Search over biaxial strain in the (001) plane for a target volume per atom in Lu2Ti2O7 (Fd-3m)

The aim here is to find the biaxial strain in the (001) plane at which the volume per atom of Lu2Ti2O7 (Fd-3m) reaches 11.53 Å³ within 0.02 Å³, using PBE calculations in SIESTA 5.4.2. Runs are available at -3, -2, -1 and 0 % and at no other settings, which means the setting in question can only be one of these.

The search begins at −2 %, where the result is 11.38 Å³. It is known that stretching a crystal usually gives it more volume. With the current value too low, this pointed the search toward 0 %, and the run there gave 11.69 Å³. A straight line through the last two runs reaches the target at about −1.0 %, so the nearest available setting, −1 %, is taken next and gives 11.53 Å³. Since the value is within the tolerance, the search ends at this run, having used three runs in total.